PBE+D3 calculations in ABINIT are used to identify, among 12 crystals of two elements, a crystal whose density equals 7.012 g/cm³ within 0.500 g/cm³. One candidate is calculated at a time.

The candidates are listed below together with their known mean atomic masses.

| candidate | mean atomic mass (u) |
|---|---|
| LiO (P4/mmm) | 11 |
| ZrN (rock salt) | 53 |
| TaRu (P4/mmm) | 141 |
| ZrB2 (P6/mmm) | 38 |
| LaN (P4/nmm) | 76 |
| MgB2 (P6/mmm) | 15 |
| ZnO (wurtzite) | 41 |
| MoS2 (P-3m1) | 53 |
| SnSe2 (CdI2 type) | 92 |
| PtSn (NiAs type) | 157 |
| AgAu (P4/mmm) | 152 |
| CrB2 (P6/mmm) | 25 |

Candidates are selected on the basis that, for crystals of two elements, earlier results mostly link a higher mean atomic mass with a higher density.

Calculation of the first candidate, ZrB2, gives 6.196 g/cm³. As the result is too low, ZrN is calculated next, its mean atomic mass of 53 u being higher. It yields 7.348 g/cm³. This result is within the tolerance, so this crystal was identified as the one sought.